# Screening films with (010) faces by electron affinity

The task is to find which of 9 films with (010) faces has an electron affinity of 4.47 eV, give or take 0.08 eV. Each candidate is calculated in turn with revPBE+D3(BJ), using VASP. These calculations start from structures that had already been relaxed, using PBEsol rather than the method applied here.

For each of the candidates, the band gap is known from previous calculations:

| candidate | crystal structure | film | band gap (eV) |
|---|---|---|---|
| LiAsSe2(010) | Cc | 8.1 Å | 0.739 |
| Sr2BrCl3(010) | – | 13 Å, Br at the surface | 4.802 |
| ZnCd3Te4(010) | Cm | 11.3 Å | 1.719 |
| In3Sb2P(010) | Imm2 | 20.1 Å | 0.301 |
| Sr2ICl3(010) | – | 13 Å, I at the surface | 4.136 |
| CaCdS2O8(010) | Amm2 | 10.4 Å | 3.800 |
| Sr2Cl3F(010) | – | 13 Å, F at the surface | 5.095 |
| Al5As3P2(010) | Cm | 4.0 Å | 2.055 |
| SrCl2(010) | – | 13 Å, Cl at the surface | 5.336 |

Previous results for films with (010) faces point to a pattern. Those with a larger band gap tend to have a smaller electron affinity, and this pattern steers the search. For Sr2BrCl3(010), tried first, the electron affinity is 2.29 eV. Since the value falls short, the search moves to LiAsSe2(010), whose band gap of 0.739 eV is smaller. It gives 4.43 eV. With this, the target of 4.47 eV is met within the tolerance, and the search among the crystals is over.